Which of 12 crystals of space group Pmm2 has a minimum optical phonon frequency of 83.13 cm⁻¹, to within 4.00 cm⁻¹? The minimum optical phonon frequency is calculated with PBEsol in VASP 6.6.1, one candidate at a time. We begin with the bulk modulus of each candidate, known from previous calculations and set out below.

| candidate | bulk modulus (GPa) |
|---|---|
| GaB3SbAs3 | 108 |
| Mg2ScTa | 74 |
| MgZn5S6 | 75 |
| HfTi2TaN4 | 303 |
| AlGaPN | 121 |
| GaInAsP | 68 |
| GaCu6Sb | 134 |
| CdSnTeSe | 37 |
| Ag2AuPd | 153 |
| ZnCdTeSe | 51 |
| RbCeSeO | 29 |
| Ni3Ir | 255 |

In earlier results for crystals of space group Pmm2, those with a higher bulk modulus have mostly had a higher minimum optical phonon frequency, so we choose candidates with this in mind.

Take GaInAsP first. Its calculated minimum optical phonon frequency is 66.66 cm⁻¹. That is too low, so we turn to a crystal with a higher bulk modulus: GaB3SbAs3, whose bulk modulus is 108 GPa. It gives 81.98 cm⁻¹. This is the crystal we were looking for, so the search ends here.